The task: find, among 12 crystals of space group Pm, a crystal whose net spin moment per atom is 0.35 μB, within 0.02 μB. Each candidate gets its own PBEsol calculation in Quantum ESPRESSO. Previous calculations supply the density of states near the Fermi level for all candidates, which the table shows.

```
candidate     DOS within 0.2 eV of the Fermi level (states/eV per atom)
ZrVW2Si4                                                           0.70
CoPtSi                                                             0.76
Al5CoCuPt2Ir                                                       0.34
CoPt5Si2Ge                                                         0.52
Fe3CoB4                                                            0.70
CoPtRu2Si4                                                         0.30
V2CoPtSi4                                                          0.50
MnCo2Pd5                                                           0.97
TiAl3N4                                                            0.33
CoAgPdSn                                                           0.89
CoIr5Si2Ge                                                         0.78
Co3IrSi4                                                           0.43
```

Earlier results on crystals of space group Pm point to a trend: where the density of states near the Fermi level is higher, the net spin moment per atom is mostly larger. This trend guides the choice.

Our first choice, ZrVW2Si4, yields 0.06 μB. That is too low, so we turn to a crystal with a higher density of states near the Fermi level: CoAgPdSn, with 0.89 states/eV per atom. It gives 0.35 μB. This is the crystal we are looking for, so the search stops here.